The target is a Fermi velocity of 6.566 ×10⁵ m/s for ZrTiN2 (R-3m), within 0.004 ×10⁵ m/s, and the setting to be found is the strain along [11-20] under uniaxial stress. All runs use PBE in VASP. Calculations can be run only at the following settings: -3.6, -2.4, -1.2 and 0 %.

A first run at 0 % gives 6.483 ×10⁵ m/s. The starting setting sat at the edge of what is available, and the value it produced is too low. That leaves only settings on one side. Running -1.2 % next gives 6.542 ×10⁵ m/s. That step was in the right direction but too short. We go further, to -3.6 %, which gives 6.575 ×10⁵ m/s. A linear estimate from the last two runs puts the target at about -2.9 %. We run the nearest available setting, -2.4 %, and get 6.566 ×10⁵ m/s. The value falls within the tolerance of the target, which completes the search in four runs.